Finding the biaxial strain in the (001) plane that gives MoP2 (C2/m) a target density

The question is at which biaxial strain in the (001) plane the density of MoP2 (C2/m) reaches 6.00 g/cm³, within 0.02 g/cm³. I answered it with PET-OMAD-S calculations in UPET. My runs are limited to -1.5, 0, +1.5 and +3 %, with nothing in between.

First I tried 0 %. That gives 6.10 g/cm³. The current value is too high. I went to +1.5 % because stretching a crystal usually lowers its density, and that run returned 5.99 g/cm³. This is close enough to 6.00 g/cm³, so no further runs were needed. For exactly 6.00 g/cm³, interpolation between the runs gives about +1.36 %.